## Determination of the share of Si replaced by Ge that sets the bulk modulus of FeSi2 (P4/mmm)

The aim is to find the share of Si replaced by Ge at which FeSi2 (P4/mmm) has a bulk modulus of 142.36 GPa, within 3.00 GPa. The bulk modulus is calculated with PBEsol in the unnamed plane-wave code. Only the settings 0, 25, 50, 75 and 100 % are accessible to the calculations.

Starting point: 75 %, with a result of 151.10 GPa. Too high. A second run at 50 % is needed to see which way the value moves. It gives 163.36 GPa.

The last two runs define a straight line that meets the target at about 93 %. At 100 %, the nearest setting available, the result is 141.48 GPa. The run at 100 % gives 141.48 GPa, which meets the target of 142.36 GPa. The search is complete after three runs.